What strain along [001] under uniaxial stress brings the band gap of GeSn3O4 (Cm) to 0.623 eV, within 0.004 eV? This was settled by calculations with rev-vdW-DF2, using VASP. Runs can only be carried out at the following settings: -1, 0, +1 and +2 %.

The search was started at 0 %, where 0.580 eV was obtained.

Too low a value was obtained, and one run does not show which way to go. A second run at +1 % gave 0.583 eV.

The direction was right but the step too short, so the search went on to +2 %, which gave 0.625 eV.

This lies within the tolerance, and the search was stopped after three runs.